## Mean nearest-neighbour distance of GaB5As6 (Pmm2) as a function of strain along [001] under uniaxial stress

LDA calculations in CP2K 2026.2 locate the strain along [001] under uniaxial stress that gives GaB5As6 (Pmm2) a mean nearest-neighbour distance of 2.074 Å, within 0.001 Å. The available runs cover -3, -2, -1 and 0 % and no settings in between.

A first calculation at -1 % returns 2.078 Å. The current result is too high, and stretching a crystal usually moves its atoms apart. The search therefore tries -2 % next and obtains 2.074 Å. This lies within the tolerance around the target of 2.074 Å, so the search stops after two runs.